The share of Ba replaced by Sr at which the lattice parameter a of BaS (rock salt) reaches 6.351 Å, within 0.020 Å, is determined from calculations with PBEsol in Quantum ESPRESSO 7.5. Runs can be carried out at 0, 25, 75 and 100 % and at no other settings.

The search is started at 75 %, which yields 6.079 Å.

As the value is too low and one run gives no indication of the direction to take, the calculation is repeated at 0 %, yielding 6.343 Å. This result meets the target within the tolerance. The search was accordingly concluded, two runs having been made in all.